### Matching a wanted band gap within crystals that contain gallium

This search looks among 13 crystals that contain gallium for one whose band gap equals 3.606 eV, within 0.100 eV. Candidates are calculated one after the other with PBE in VASP. For each candidate, the mean nearest-neighbour distance is already known from previous calculations and is listed below.

```
candidate    structure  mean nearest-neighbour distance (Å)
LuGaGe           P-6m2                               2.6738
GaIn2Sb2As        Imm2                               2.6576
LiGaC         P6_3/mmc                               2.2180
Ga5Sb4P            R3m                               2.5931
LiGaO2        P6_3/mmc                               1.8382
AlGa4As5         I-4m2                               2.4872
Ga2In2Sb3As        R3m                               2.6930
GaInP2          Pca2_1                               2.4301
TiGaNiCu          P4mm                               2.5726
Ga4As3P           P3m1                               2.4466
Ga2TeN            R-3m                               2.4835
AlGaB2N4          P3m1                               1.6554
AlGa5In2O12         P1                               1.9060
```

Previous results for crystals that contain gallium point to a common trend, in which candidates with a larger mean nearest-neighbour distance mostly have a smaller band gap. This trend is used to pick the next candidate. The first candidate is LiGaC, with a calculated band gap of 1.092 eV. Since the value is too low, a candidate with a smaller mean nearest-neighbour distance is chosen next. This is AlGaB2N4, whose mean nearest-neighbour distance is 1.6554 Å, and its result is 3.548 eV. With this result inside the tolerance, the crystal is identified, and the workflow stops after two runs.